Identification of a crystal with a prescribed volume per atom among crystals that contain gallium

Among 13 crystals that contain gallium, a crystal with a volume per atom of 25.80 Å³ within 0.60 Å³ is sought. The candidates are calculated one after another with PBE+D3(BJ) in VASP.

Known values of the mean atomic mass for the candidates are collected in the following table.

\begin{tabular}{lrr}
\hline
candidate & structure & mean atomic mass (u) \\
\hline
GaInSb2Te2Se4 & Cm & 99.9 \\
Ga3InSeS3 & P3m1 & 62.4 \\
GaN & zinc blende & 41.9 \\
GaTlTeSe & P-3m1 & 120.2 \\
Ga2In6Se5S3 & Pm & 82.5 \\
Ga2CdSnO6 & P-3m1 & 46.7 \\
NbGaS4 & P2/m & 48.5 \\
GaB3AsN3 & Cm & 27.4 \\
SrGaCu2 & R-3m & 71.1 \\
GaB5Sb3N3 & C2 & 44.3 \\
Ga8Te3Se3S2 & Pm & 77.6 \\
GaCuS2 & P4/mmm & 49.3 \\
Ga2In2SeS3 & P3m1 & 68.0 \\
\hline
\end{tabular}

Earlier results indicate that, within crystals that contain gallium, the volume per atom mostly rises with the mean atomic mass: those with a higher mean atomic mass have a larger volume per atom. The search was directed on this basis.

Calculation of SrGaCu2 as the first candidate yields 20.34 Å³.

The value is too low, and GaInSb2Te2Se4, having a higher mean atomic mass of 99.9 u, is therefore examined. It gives 26.33 Å³.

The target of 25.80 Å³ is reached within the tolerance, and the search was completed after two runs with this crystal.